We run GPAW 26.7.0 with r2SCAN at several values of the share of Ge replaced by C until the mean nearest-neighbour distance of Ge (P6_3/mmc) lies within 0.0500 Å of 1.8031 Å. The setup permits runs at 0, 25, 62.5, 87.5 and 100 %. No intermediate or further settings enter the calculation.

At 25 %, the first calculation yields 2.0253 Å. This is too high, and one run does not show which way to go, so we make a second run at 0 %. It gives 2.4540 Å. We turn back and try 62.5 % instead. The result is 1.7777 Å. The result meets the target of 1.8031 Å within the tolerance, so the search stops here. The runs bracket 1.8031 Å, and interpolation places it at approximately 58.7 %.